### A crystal with the target density of states near the Fermi level among crystals of space group P4/mbm

Among 12 crystals of space group P4/mbm, I searched for one with a density of states near the Fermi level of 0.425 states/eV per atom, to within 0.030 states/eV per atom, calculating candidates one by one with PBEsol in VASP 6.6.1. I list the mean nearest-neighbour distance of each candidate here, as known from earlier calculations.

```json
[
  {"candidate": "ScB2C2", "mean nearest-neighbour distance (Å)": 1.707},
  {"candidate": "Pr2Ge2Sn", "mean nearest-neighbour distance (Å)": 2.797},
  {"candidate": "Al2Mo3", "mean nearest-neighbour distance (Å)": 2.524},
  {"candidate": "La2MgNi2", "mean nearest-neighbour distance (Å)": 2.795},
  {"candidate": "Zr2InCo2", "mean nearest-neighbour distance (Å)": 2.630},
  {"candidate": "LuB2C2", "mean nearest-neighbour distance (Å)": 1.732},
  {"candidate": "LaB2C2", "mean nearest-neighbour distance (Å)": 1.787},
  {"candidate": "YB2C2", "mean nearest-neighbour distance (Å)": 1.746},
  {"candidate": "Ti2VSi2", "mean nearest-neighbour distance (Å)": 2.445},
  {"candidate": "Sc2Ni2Sn", "mean nearest-neighbour distance (Å)": 2.592},
  {"candidate": "Ti2RuSi2", "mean nearest-neighbour distance (Å)": 2.444},
  {"candidate": "La2CdRh2", "mean nearest-neighbour distance (Å)": 2.881}
]
```

Among crystals of space group P4/mbm, a larger mean nearest-neighbour distance has mostly gone with a higher density of states near the Fermi level in earlier results, so I let that guide which candidate to try.

Starting with Pr2Ge2Sn, I obtain a density of states near the Fermi level of 3.119 states/eV per atom.

The result is too high. Next is ScB2C2, whose mean nearest-neighbour distance is smaller at 1.707 Å, and it gives 0.172 states/eV per atom.

The last two results define a straight line that reaches the target at a mean nearest-neighbour distance of about 1.801 Å. Of the candidates not yet calculated, LaB2C2 (1.787 Å) is closest, and its result is 0.194 states/eV per atom.

Drawing a straight line through the two most recent results, the target corresponds to a mean nearest-neighbour distance of roughly 2.627 Å. Of the candidates left, Zr2InCo2 (2.630 Å) is nearest, and its result is 0.904 states/eV per atom.

To bring the value down I go to a smaller mean nearest-neighbour distance: Ti2RuSi2 at 2.444 Å gives 0.650 states/eV per atom.

After five runs, I have not found a suitable crystal. The results and the search rule place the wanted mean nearest-neighbour distance between 1.787 Å and 2.444 Å, and no remaining candidate lies there. Ti2RuSi2 came closest, with 0.650 states/eV per atom.